## Zr3Si3N8 (R3): setting the effective electron mass by share of Zr replaced by Hf

The question is which share of Zr replaced by Hf brings the effective electron mass of Zr3Si3N8 (R3) to 1.043 mₑ, within 0.003 mₑ. Calculations with PBEsol in VASP answer it. The available settings are 0, 33.3, 66.7 and 100 %. No others can be run.

Run one is at 100 %. It gives 0.987 mₑ.

The first setting lay at the edge of the range. The resulting value was too low. The search could only continue in one direction. It continued with 66.7 %. The value there is 1.044 mₑ.

This is close enough to 1.043 mₑ. The search is complete.